**Density of LuS (rock salt) as a function of share of S replaced by Se**

For LuS (rock salt), which share of S replaced by Se gives a density of 9.08 g/cm³, within 0.03 g/cm³? Each run is an r2SCAN calculation in the unnamed code. The set of possible settings is fixed. It consists of 0, 25, 50, 75 and 100 %.

A first calculation at 100 % yields 9.58 g/cm³.

The first run used a setting at one end of the range. Its result was too high. Only settings on one side remain. The next run uses 50 % and gives 9.26 g/cm³.

A straight line through the last two runs reaches the target at about 22 %. The nearest available setting is 25 %. It gives 9.09 g/cm³.

This lies within the tolerance. The search ends.